### Searching among crystals of space group P4/mmm for a given maximum zone-centre phonon frequency without LO shift

The search looks among 13 crystals of space group P4/mmm for one with a maximum zone-centre phonon frequency without LO shift of 445.6 cm⁻¹, to within 20.0 cm⁻¹. Candidates are calculated one after the other with MACE-MPA-0 in MACE 0.3.16.

Earlier calculations provide the mean nearest-neighbour distance for all candidates, shown in the table.

| candidate | mean nearest-neighbour distance (Å) |
|---|---|
| W2MoO9 | 1.93 |
| LaTiSeO2 | 2.28 |
| MgTiPd2 | 2.74 |
| NbAlCo2 | 2.53 |
| TiNiSi2 | 2.56 |
| Al2CuAg | 2.66 |
| YMn2Ge2C | 2.27 |
| Li6BrClO2 | 2.13 |
| La2LuScO6 | 2.22 |
| BaSiSO2 | 2.25 |
| CeTiSO2 | 2.21 |
| LaLuN2 | 2.51 |
| BaIn2SnO6 | 2.26 |

Earlier results for crystals of space group P4/mmm show that those with a larger mean nearest-neighbour distance mostly have a lower maximum zone-centre phonon frequency without LO shift. This guides the choice of the next candidate.

The first candidate is Li6BrClO2, with a maximum zone-centre phonon frequency without LO shift of 533.0 cm⁻¹.

To bring the value down, a crystal with a larger mean nearest-neighbour distance is chosen: BaSiSO2, at 2.25 Å. It gives 366.8 cm⁻¹.

By a linear estimate from the last two results, the target lies near a mean nearest-neighbour distance of 2.19 Å. The closest remaining candidate is CeTiSO2 (2.21 Å), which gives 412.5 cm⁻¹.

The search ended without a match. Judging by the results so far and the rule that guided the search, the wanted crystal should have a mean nearest-neighbour distance between 2.13 Å and 2.21 Å, but none of the untried candidates falls in that range. The closest result was that of CeTiSO2, at 412.5 cm⁻¹.